We search 8 crystals of four elements for one with a band gap of 6.505 eV, within 0.100 eV. Each candidate is calculated in turn with mBJ in VASP 6.6.1. The structures used here come from an earlier relaxation with PBEsol.

The mean atomic mass is already known for every candidate and is listed below.

| candidate | structure | mean atomic mass (u) |
|---|---|---|
| ZrSiGeO6 | P2 | 31.99 |
| AlGaB2As4 | P-42m | 52.25 |
| Zn2CdHg7Te10 | P1 | 146.17 |
| NaLiBi2O6 | R3 | 54.39 |
| Sr2ZrPbO6 | P4/m | 56.97 |
| ScGa2InO6 | P3m1 | 39.52 |
| MgZn4Se4S | Imm2 | 63.38 |
| GaInCu2O4 | P-3m1 | 46.95 |

Earlier work on crystals of four elements shows that their band gaps mostly fall as their mean atomic masses grow, so the mean atomic mass of a candidate is a fair guide to its band gap.

The search begins with GaInCu2O4. Its calculated band gap is 0.828 eV. That falls short. A crystal with a lower mean atomic mass is next, namely ZrSiGeO6 at 31.99 u, giving 6.537 eV. So this is the crystal that matches the target of 6.505 eV, and the search ends.